Finding the strain along [0001] under uniaxial stress that gives ZnNi4 (R-3m) a target mean nearest-neighbour distance

We ask at which strain along [0001] under uniaxial stress the mean nearest-neighbour distance of ZnNi4 (R-3m) reaches 2.4853 Å, within 0.0020 Å. We answer this with PBE calculations in the unnamed code. Calculations are available only at -2.4, -1.6, -0.8 and 0 %.

Our first run uses 0 % and returns 2.4949 Å. The current result is too high. It is known that stretching a crystal usually moves its atoms apart. This points to -1.6 %, which yields 2.4752 Å. Fitting a straight line to the last two points gives roughly -0.78 %. The nearest setting we can use is -0.8 %. It returns 2.4859 Å. This is within the tolerance, so no further run is needed.